### Looking for the right effective hole mass among crystals that contain aluminium

Here we search for an effective hole mass of 0.22 mₑ, within 0.04 mₑ, among 14 crystals that contain aluminium. Candidates are calculated one at a time with PBE in VASP. For the geometry, we used structures that had already been relaxed with PBEsol. Earlier calculations give the minimum direct gap of each candidate, listed in the table below.

| candidate | structure | minimum direct gap (eV) |
|---|---|---|
| ScAl2InN4 | P3m1 | 1.6 |
| Li2AlGaO4 | C2/m | 5.1 |
| MgAl4CdO8 | F-43m | 3.7 |
| AlInS3 | R-3 | 1.8 |
| AlInO3 | R3 | 2.8 |
| AlGaCdS4 | I-4 | 2.5 |
| YAlO3 | Imma | 4.4 |
| Al6Sb3As2P | Pm | 0.6 |
| Al6SbAs2P3 | C2 | 1.2 |
| YAl2N3 | Cmc2_1 | 2.5 |
| Al2Ga2As3P | Cm | 1.1 |
| Al5InP6 | Cm | 1.8 |
| Al2Ga3Sb3P2 | Imm2 | 0.4 |
| Al3GaIn2P6 | P-4m2 | 1.6 |

To choose the next candidate, we use a trend seen in earlier results for crystals that contain aluminium: those with a larger minimum direct gap mostly have a larger effective hole mass. Our first run is for Al2Ga3Sb3P2, which gives 0.15 mₑ. We need a higher result, which points to a larger minimum direct gap. Al6Sb3As2P, with 0.6 eV, gives 0.23 mₑ. That is close enough to the target of 0.22 mₑ, so the search ends with this crystal after two runs.